**Fe (I4/mmm): setting the volume per atom by way of the biaxial strain in the (100) plane**

For Fe (I4/mmm), where does the volume per atom hit 10.2 Å³, to within 0.1 Å³, as we vary the biaxial strain in the (100) plane? We find out with PBE in VASP 6.6.1. What we have to work with is a fixed set of settings, namely -3, -2, -1 and 0 %.

First we try 0 %. That gives 10.8 Å³. The value so far is too high, and since stretching a crystal usually gives it more volume, the next setting to try is -1 %, which gives 10.6 Å³. From the last two runs, a straight line suggests about -3.0 %. So -3 % is next, being the nearest we have, and it comes out at 10.2 Å³. So we have hit the target of 10.2 Å³ within the tolerance, and it took three runs in total.